## Target formation energy among crystals of space group Cc

The aim was to find which of 10 crystals of space group Cc had a formation energy of -1.55 eV/atom, within 0.05 eV/atom. The formation energy was calculated for one candidate at a time with PBE in SIESTA 5.4.2. For each candidate the volume per atom was known from earlier calculations, as listed in the following table.

```
candidate,volume per atom (Å³)
NbSbO5,12.439
LiAsSe2,22.631
ScAl3N4,11.610
GaIn2N3,14.759
GaIn2P3,24.889
PdPtSi2,15.351
GeCO4,12.412
TaNb3P4,16.035
GaIn2Sb3,34.660
GaIn2As3,28.021
```

Among crystals of space group Cc, earlier results had shown that the formation energy was mostly higher where the volume per atom was larger. The candidates were picked with this in mind.

TaNb3P4 came first and gave a formation energy of -1.02 eV/atom.

Too high, so the search moved to a smaller volume per atom, choosing ScAl3N4 at 11.610 Å³. It gave -1.56 eV/atom.

The crystal sought had been found, after two runs.